# Matching a target elastic constant C33 within a set of crystals that contain tellurium

Among 11 crystals that contain tellurium, one with an elastic constant C33 of 29.1 GPa, within 0.4 GPa, is to be found. Candidates are calculated one at a time with r2SCAN+D3(BJ) in GPAW 26.7.0. Values of formation energy from earlier calculations are given for each candidate in the table below.

| candidate | formation energy (eV/atom) |
|---|---|
| GaIn3Te4 (P3m1) | -0.432 |
| Ga2TeSe (P3m1) | -0.528 |
| HfTe2 (CdI2 type) | -0.994 |
| AlInTe2 (P-6m2) | -0.430 |
| KNaTe (P4/nmm) | -1.215 |
| In2TeSe (P3m1) | -0.542 |
| TiTe2 (CdI2 type) | -0.830 |
| Ga2TeSe (P6_3mc) | -0.528 |
| Al2TeSe (P6_3mc) | -0.591 |
| SiBiTe3 (P-31m) | -0.216 |
| GeBiTe3 (P-31m) | -0.187 |

The choice was guided by earlier results for crystals that contain tellurium: where the formation energy is higher, the elastic constant C33 is mostly lower. First candidate: KNaTe. Result: 31.9 GPa. Above target, so the next candidate has a higher formation energy: TiTe2 at -0.830 eV/atom, giving 42.5 GPa. Against the rule of thumb, TiTe2 moved the result away from the target. Clearly the formation energy is not the only factor, and the search goes on. To bring the result down, GeBiTe3 is calculated next, with a higher formation energy of -0.187 eV/atom. It gives 24.9 GPa. Linear estimate: a formation energy of about -0.340 eV/atom. Nearest remaining candidate: AlInTe2, at -0.430 eV/atom. Result: 29.1 GPa. This crystal meets the target. The search was completed in four runs.